### Reaching a target density for TaNbP2 (Imm2) by varying the biaxial strain in the (001) plane

The aim here is to find the biaxial strain in the (001) plane at which TaNbP2 (Imm2) has a density of 9.007 g/cm³, to within 0.020 g/cm³, using PBEsol in GPAW. The choice is restricted to the settings -1.6, -0.8, 0, +0.8 and +1.6 %, since runs are possible at these values only.

A first calculation at +0.8 % yields 8.912 g/cm³. So far the value is too low. Since stretching a crystal usually lowers its density, the next run moves to the side that this points to, with 0 %, and gives 8.977 g/cm³. The last step went the right way but not far enough, so we continue to -0.8 %. It gives 9.056 g/cm³. The target of 9.007 g/cm³ falls in the gap between two neighbouring settings, -0.8 % and 0 %. Since neither result is within the tolerance, there is no setting to report. The best available is 0 %, which gives 8.977 g/cm³, and a linear estimate between the two places the target at about -0.30 %.